# Among crystals of space group P-6m2 that contain nitrogen, a crystal with a given elastic constant C33

To find which of 11 crystals of space group P-6m2 that contain nitrogen reaches an elastic constant C33 of 616.83 GPa within 7.00 GPa, calculations with r2SCAN in the unnamed plane-wave code are made candidate by candidate.

Listed below is the formation energy of each candidate, taken from earlier calculations.

```
candidate	formation energy (eV/atom)
Nb3MoN4	-1.0286
HfNb2VN4	-1.3567
Ta2NbCN2	-1.0175
VW3N4	-0.4938
NbMo3N4	-0.6941
TaMo3N4	-0.6962
HfTi2NbN4	-1.6782
HfNbV2N4	-1.2969
VMo3N4	-0.6512
ZrHfN2	-1.8815
Nb2WCN2	-0.7439
```

Among crystals of space group P-6m2 that contain nitrogen, a higher formation energy has mostly gone with a higher elastic constant C33 in earlier results, and this guides the search.

1. The first candidate is HfNb2VN4, and its elastic constant C33 comes out as 655.04 GPa.
2. Too high a result calls for a lower formation energy, and HfTi2NbN4, with −1.6782 eV/atom, gives 621.21 GPa.

The crystal thus meets the target within the tolerance, and the search ended.